Target: an in-plane stress of -2.63 GPa ± 0.50 GPa for TaNbAsP (Imm2). Runs with r2SCAN in VASP vary the biaxial strain in the (001) plane until the target is met. Runs are possible only at -1.5, -0.75, +0.75 and +1.5 %.

At -1.5 %, the first result is -5.59 GPa. The value so far is too low. Since more stretching needs more tensile stress, the next run uses +0.75 %. It gives 2.69 GPa. A linear estimate places the target at about -0.70 %. Since -0.75 % is the nearest available setting, the next run uses it and gives -2.75 GPa. The value falls within the tolerance. No further run is needed.